MgSiP2 (I-42d): setting the transverse strain with the strain along [110] under uniaxial stress

The question here is at which strain along [110] under uniaxial stress the transverse strain of MgSiP2 (I-42d) reaches 0.736 %, within 0.080 %. We answer it with SevenNet-0 calculations in SevenNet 0.13.0. The available settings are limited to -2, -1, +1 and +2 %.

We start at -1 % and get 0.388 %. Our current value is too low, and a crystal that is stretched in one direction usually shrinks across it. The search therefore moves to -2 %, which gives 0.787 %. This lies within the tolerance around the target of 0.736 %, and the search stops after two runs. To hit 0.736 % exactly, interpolation between the runs suggests a setting of about -1.87 %.